Matching a target density within a set of crystals of space group P3m1 that contain iridium

Among 11 crystals of space group P3m1 that contain iridium, one with a density of 11.28 g/cm³ ± 0.30 g/cm³ is sought. Each candidate is calculated in turn, using SevenNet-0 in SevenNet. Candidates, with mean atomic mass as already known:

| candidate | mean atomic mass (u) |
|---|---|
| LiCoIrSi | 71.54 |
| Al2CuIr | 77.43 |
| CoNiIrSi6 | 53.15 |
| Ni2Cu3Ir | 83.37 |
| Al3NiRhIr | 72.46 |
| CoNiIr | 103.28 |
| NiCu3PtIr | 106.11 |
| RhIr2Mo | 145.82 |
| Cu3Pt2Ir | 128.84 |
| Co2Ir | 103.36 |
| AlCuIr | 94.25 |

The choice relies on earlier results for crystals of space group P3m1 that contain iridium: where the mean atomic mass is higher, the density is mostly higher.

The first candidate is Al3NiRhIr, with a density of 9.05 g/cm³. Below target. Ni2Cu3Ir, whose mean atomic mass is higher at 83.37 u, gives 11.35 g/cm³. This crystal is the one sought. Search complete.